The question is which biaxial strain in the (0001) plane brings the volume per atom of ZrSn3S8 (R-3m) to 24.050 Å³ within 0.040 Å³. I calculate this with PBE in GPAW. My calculations cover -0.75, 0, +0.75 and +1.5 % and nothing else.

Starting at +0.75 %, I get 24.629 Å³. So far the result is too high, and stretching a crystal usually gives it more volume. I therefore tried −0.75 % next and got 24.065 Å³. This result is within the tolerance, which ends the search after two runs.